Which of 12 crystals of space group P4/mmm has a maximum zone-centre phonon frequency without LO shift of 210.67 cm⁻¹, within 20.00 cm⁻¹? To answer this, the maximum zone-centre phonon frequency without LO shift is calculated for one candidate at a time with PET-OMat-S in UPET 0.3.1.

The table below gives the known mean atomic mass of each candidate.

| candidate | mean atomic mass (u) |
|---|---|
| MnFe2PdPt2 | 110.53 |
| RhW | 143.38 |
| TiNbPb2O6 | 65.12 |
| Mn3Fe2Ni5 | 57.00 |
| Al4GaCo5 | 47.23 |
| ZnNi | 62.04 |
| Ba2TiMnO6 | 47.35 |
| AlNiCu2 | 53.19 |
| FePdPt2 | 138.11 |
| Fe6CuPt | 74.21 |
| Rb2InAuI6 | 124.41 |
| Ta4Co4NiRu | 111.93 |

In earlier results for crystals of space group P4/mmm, a lower maximum zone-centre phonon frequency without LO shift was mostly found where the mean atomic mass was higher. This relation, limited to crystals of space group P4/mmm, is used to select candidates.

1. The first calculation, for RhW, yields 173.73 cm⁻¹.
2. The value is too low. A crystal with a lower mean atomic mass is taken next, FePdPt2 (138.11 u), and gives 204.38 cm⁻¹.

The search therefore ends here, after two runs, with this crystal as the answer.